Among 13 crystals of space group Cm, one with a Young's modulus of 86.49 GPa within 1.00 GPa is sought. Stillinger-Weber calculations in LAMMPS treat one candidate at a time. Earlier calculations give the volume per atom of each candidate, listed below.

| candidate | volume per atom (Å³) |
|---|---|
| ZnCd5SeS5 | 24.4 |
| Zn2Cd3Se3S2 | 24.5 |
| Zn3TeSeS | 23.8 |
| Cd4HgTe2Se3 | 30.1 |
| Zn3Cd3Te5Se | 29.9 |
| ZnCd9Hg2S12 | 24.4 |
| Cd7HgSe8 | 27.7 |
| Zn2TeSe | 25.6 |
| Zn3CdHg2Se3S3 | 23.7 |
| Zn2Cd3HgS6 | 23.1 |
| ZnHg3Se2S2 | 25.2 |
| Zn6TeSe3S2 | 22.8 |
| Zn5CdTe3Se3 | 26.4 |

The candidates are crystals of space group Cm. Earlier results for crystals of space group Cm indicate that a larger volume per atom mostly comes with a lower Young's modulus, and this guides which candidate is tried.

First candidate: Zn2TeSe, giving 82.70 GPa. Below target, so a smaller volume per atom is needed. ZnHg3Se2S2, at 25.2 Å³, gives 63.05 GPa. ZnHg3Se2S2 does not follow the rule of thumb, and the volume per atom evidently is not all that matters. The search goes on. The next candidate, Zn6TeSe3S2, has a smaller volume per atom of 22.8 Å³ and gives 86.46 GPa. This crystal is the one sought, and the search ends after three runs.